### The biaxial strain in the (10-10) plane at which InP (wurtzite) reaches a target mean nearest-neighbour distance

The aim is to find the biaxial strain in the (10-10) plane at which the mean nearest-neighbour distance of InP (wurtzite) reaches 2.5263 Å, to within 0.0010 Å. The mean nearest-neighbour distance is calculated with r2SCAN in VASP 6.6.1. Calculations are available only at the following settings: -2.4, -1.6, -0.8 and 0 %.

Starting at 0 %, the result is 2.5549 Å. The next run uses −0.8 % and gives 2.5458 Å. This choice follows from the value so far being too high, since stretching a crystal usually moves its atoms apart. On a straight line through the two latest runs, the target falls at about −2.51 %. At −2.4 %, the nearest setting, the value is 2.5267 Å. The result agrees with the target of 2.5263 Å within the tolerance, so the search stops here.